### Finding a crystal with a set transverse speed of sound among crystals of space group Cmmm that contain oxygen

The task is to find, among 14 crystals of space group Cmmm that contain oxygen, one whose transverse speed of sound is 3.763 km/s, within 0.090 km/s. Candidates are calculated one after another with PBE in CP2K 2026.2. The mean atomic masses of all candidates are available beforehand and listed here:

```
candidate   mean atomic mass (u)
LuTaO4                     69.99
ZrGeO4                     37.98
HfSiO4                     45.10
HfGeO4                     52.52
W2MoO9                     50.64
NbBiO4                     60.98
SiGeO4                     27.45
TiSiO4                     23.32
SnSiO4                     35.13
BaCa2Ti3O9                 33.67
ZrHfO4                     55.62
YTaO4                      55.64
HfSnO4                     60.20
TiGeO4                     30.75
```

Earlier results for crystals of space group Cmmm that contain oxygen point to a trend. A higher mean atomic mass mostly comes with a lower transverse speed of sound, so we pick candidates accordingly.

First up is YTaO4, which gives 3.188 km/s. That's too low, so next is a crystal with a lower mean atomic mass: W2MoO9, at 50.64 u. It gives 4.467 km/s. A straight line through the last two results puts the target at a mean atomic mass of about 53.39 u. Of the remaining candidates, HfGeO4 comes closest, with 52.52 u, and gives 3.765 km/s. This is the crystal we were looking for, so the search ends here.